## Searching crystals that contain hafnium for a chosen density

This entry searches 11 crystals that contain hafnium for a density of 7.960 g/cm³. A deviation of 0.200 g/cm³ is accepted. Each candidate is calculated in turn with PBE in GPAW.

For each candidate, the mean atomic mass is known in advance:

```
candidate                  mean atomic mass (u)
HfTi3CN3 (Amm2)                           47.02
HfTi2GeO8 (P422)                          39.57
SrHfAl2O6 (R32)                           41.61
Ba2Hf3PbO9 (P4/mmm)                       77.42
ZrHf2C2N (I4mm)                           81.04
HfHgSbN (P3m1)                           128.71
HfSiO4 (P6_3mc)                           45.10
HfPbO3 (cubic perovskite)                 86.74
SrHfCO (R3m)                              73.53
Hf2SN2 (P6_3/mmc)                         83.41
Zr2HfGeO8 (Cm)                            46.80
```

Among crystals that contain hafnium, a higher mean atomic mass mostly goes with a higher density. This rule comes from earlier results. It is used to pick the next candidate.

First, Ba2Hf3PbO9 is calculated. It gives 8.683 g/cm³.

The target is lower. Hence SrHfCO is tried, whose mean atomic mass is lower at 73.53 u. Its value is 8.014 g/cm³.

The crystal matches the target within the tolerance. No further candidates are needed.